Target: a band gap of 2.18 eV (tolerance 0.07 eV) for ThSeO (P4/nmm), adjusted through the thickness of a film with (100) faces. Method: r2SCAN+rVV10, VASP 6.6.1. Atomic positions and cell parameters were taken from earlier relaxations with r2SCAN. The computed settings are restricted to 4, 6, 8 and 10 Å.

The initial calculation at 4 Å yields 3.20 eV.

A value that is too high at the very end of the range leaves only the settings on one side to be tried, and the search accordingly moved to 8 Å, where the result was 2.15 eV.

The result agrees with the target of 2.18 eV within the tolerance, so no further runs were made.